Among 13 crystals of three elements, one with a maximum zone-centre phonon frequency without LO shift of 440.61 cm⁻¹ within 20.00 cm⁻¹ is sought. optB88-vdW calculations in SIESTA, one candidate at a time. Known volumes per atom of the candidates, taken from earlier calculations, are listed below.

```
candidate  structure  volume per atom (Å³)
Al3Sb2As       I-4m2                28.329
PbTiO3          P4mm                12.906
Ge2SeS        Pmn2_1                23.756
PtSnS4          C2/m                21.737
Sr2NF           R-3m                18.899
GeBi2Te4        R-3m                34.053
Mg2OsH6        Fm-3m                 8.264
Mg4PI5         P-62m                35.727
YGaN2           R-3m                12.336
Li2GaRh        F-43m                13.598
ReTcO6        P4/mmm                13.459
B2PN           P-4m2                 8.949
Li2GaAu        F-43m                15.249
```

Earlier results for crystals of three elements show that a larger volume per atom mostly goes with a lower maximum zone-centre phonon frequency without LO shift. This guides the choice of candidates. For PbTiO3, the first candidate, maximum zone-centre phonon frequency without LO shift is 620.13 cm⁻¹. The value is above the target, so the next candidate has a larger volume per atom. This is Li2GaAu (15.249 Å³), which gives 409.47 cm⁻¹. The last two results, joined linearly, point to a volume per atom of about 14.903 Å³. Of those left, Li2GaRh is closest (13.598 Å³). Result 421.22 cm⁻¹. Match found after three runs: this crystal meets 440.61 cm⁻¹ within tolerance.